# Tuning the minimum optical phonon frequency of AgIO4 (I-42m) by biaxial strain in the (001) plane

For AgIO4 (I-42m), the biaxial strain in the (001) plane is sought at which the minimum optical phonon frequency comes to 77.09 cm⁻¹, with a tolerance of 0.30 cm⁻¹. Each run uses PBE+D3(BJ) as implemented in Quantum ESPRESSO 7.5. The available runs are restricted to the settings -1, -0.5, 0, +0.5 and +1 %.

Starting at 0 %, the calculation returns 74.51 cm⁻¹. The result lies below the target. To establish the direction, a second calculation is carried out at −0.5 %, which yields 71.86 cm⁻¹. A straight line through the last two runs reaches the target at about +0.49 %. The nearest available setting is +0.5 %, which gives 77.26 cm⁻¹. The result agrees with the target of 77.09 cm⁻¹ within the tolerance, so no further run is needed.